### Target Debye temperature within crystals of three elements

Goal: find which of 10 crystals of three elements has a Debye temperature of 747 K, within 20 K. The Debye temperature is calculated for one candidate at a time with PET-OMAD-S in UPET 0.3.1.

Each candidate and its mean nearest-neighbour distance, computed earlier:

| candidate | mean nearest-neighbour distance (Å) |
|---|---|
| La4Se3S (Pm-3m) | 2.991 |
| Mg4CdS5 (I-4m2) | 2.453 |
| Ca2As5P (Cm) | 2.529 |
| MgSc3B8 (P6/mmm) | 2.030 |
| PdSeS (P2_13) | 2.328 |
| Si2SnC3 (Cmc2_1) | 1.935 |
| ZrTi2Os3 (P-3m1) | 2.662 |
| VRh12Sb3 (Im-3m) | 2.692 |
| ScAlN2 (P3m1) | 1.940 |
| Hf3Ge3N8 (R-3m) | 1.969 |

Guide for the choice: in earlier results for crystals of three elements, mean nearest-neighbour distance and Debye temperature mostly move in opposite directions, a larger mean nearest-neighbour distance with a lower Debye temperature. Starting with Ca2As5P: 293 K. That is below the target, so the next candidate should have a smaller mean nearest-neighbour distance: ScAlN2, whose mean nearest-neighbour distance is 1.940 Å. It gives 637 K. Since the value is too low, Si2SnC3 is tried next for its smaller mean nearest-neighbour distance of 1.935 Å. It gives 755 K. Found after three runs: this crystal is within the tolerance of the target value.